Picking a crystal by electron affinity from films that contain aluminium

Aim: find which of 13 films that contain aluminium reaches an electron affinity of 4.18 eV, give or take 0.07 eV. Method r2SCAN+D3(BJ)-ATM, program unnamed, one crystal at a time.

From earlier calculations I already have the band gap of each candidate:

```
candidate         crystal structure    film  band gap (eV)
Sc3AlN4(11-20)                 R-3m   6.2 Å           1.49
TaAlO4(001)                    C2/m  12.3 Å           4.41
AlGa4InN6(010)                   Cm  14.7 Å           2.12
ScAlN2(110)                  P4/mmm  10.7 Å           1.73
AlGaInP3(11-20)                P3m1   7.9 Å           1.66
AlGa2As3(100)                  Imm2  10.0 Å           1.09
AlCuSe2(110)                  I-42d  10.0 Å           1.48
Al3InBAs5(11-20)                R3m   3.9 Å           1.80
Al6As5P(10-10)                 P31m  18.1 Å           1.92
ZnAlPS(11-20)                   R3m   9.6 Å           2.14
AlInSbAs(11-20)                P3m1  19.7 Å           0.86
AlGa3As2P2(010)                  Cm   7.9 Å           1.43
SrAlGaSe4(100)               P4/nbm  11.5 Å           2.57
```

Among films that contain aluminium, a larger band gap has mostly gone with a smaller electron affinity in earlier results, so I let the band gap guide my choice. First candidate: AlGa4InN6(010). Its electron affinity comes out as 4.09 eV. Too low, so next a crystal with a smaller band gap: Al6As5P(10-10), at 1.92 eV. It gives 3.71 eV. Al6As5P(10-10) does not follow the guide: its result is further off. So band gap is not the only thing that matters, and I continue. Since the value is too low, I pick AlGa3As2P2(010), whose band gap is smaller at 1.43 eV. Result: 4.07 eV. Taking the last two results as a straight line, the target lies at a band gap near 1.28 eV, so I calculate AlGa2As3(100) (1.09 eV) next: 4.23 eV. That is the one. I stop here.